### Finding the share of I replaced by Br that gives BiI (C2/m) a set mean nearest-neighbour distance

The task is to set the share of I replaced by Br so that the mean nearest-neighbour distance of BiI (C2/m) is 3.06 Å, give or take 0.01 Å. We use MACE-MPA-0+D3(BJ) calculations in MACE. Only the following settings are possible for the runs: 0, 25, 50, 75 and 100 %.

The first run is at 100 %. It gives 2.96 Å. The search started at one end of the range, and the result was too low. That leaves only the settings on one side. I chose 50 % for the next run. The result was 3.01 Å.

The last change was in the right direction. It was not enough, so we go on to 0 %. This gives 3.09 Å. Fitting a straight line to the last two runs, we expect the target at about 19 %. We run at 25 %, as close as we can get. The result is 3.06 Å. That is close enough to the target of 3.06 Å. The search stops here.